## Locating the isotropic strain at which BaTiO3 (P4mm) attains a required band gap

Using the unnamed code with PBE, we determined which isotropic strain brings the band gap of BaTiO3 (P4mm) to 1.74 eV, allowing a deviation of 0.01 eV. Runs are available at -2.12, -0.31, 0 and +3.88 % and at no other settings.

The initial setting of 0 % results in 1.85 eV.

This is too high, and since a single run does not indicate which direction to take, a second run was performed at +3.88 %. It gives 1.74 eV.

This lies within the tolerance, and the search ends here.